The task is to find the pressure that brings the lattice parameter a of LaH2 (fluorite) to 5.412 Å, within 0.010 Å. Each run is a calculation with PET-OMat-S in UPET 0.3.1. Runs are possible only at the settings 0, 2.5, 5 and 10 GPa.

At 0 GPa, the calculation gives 5.653 Å. Physics helps here: pressure usually shortens the lattice parameters. The current value is too high. So we move to 2.5 GPa. Its result is 5.581 Å. A straight line through the last two runs reaches the target at about 8.4 GPa. The nearest available setting is 10 GPa. It gives 5.411 Å. The value matches the target within the tolerance. The search is complete after three runs.

The next table summarizes the runs described so far. They are listed in the order in which they were carried out.

```
pressure (GPa)  a (Å)
0               5.653
2.5             5.581
10              5.411
```